The question was at which pressure the lattice parameter a of WMoN2 (P-3m1) reaches 2.8137 Å, to within 0.0020 Å. I've tried to answer it with PET-OMAD-S calculations in UPET. Bear in mind that the only settings available for runs are 0, 4, 8 and 16 GPa.

I started at 0 GPa, which gave 2.8254 Å.

So far the value had come out too high. As pressure usually shortens the lattice parameters, the sensible next step was 8 GPa, and that run gave 2.8030 Å.

A straight line through the last two runs reaches the target at about 4.2 GPa. The nearest available setting is 4 GPa, which gave 2.8139 Å.

That falls within the tolerance, so no further runs were needed.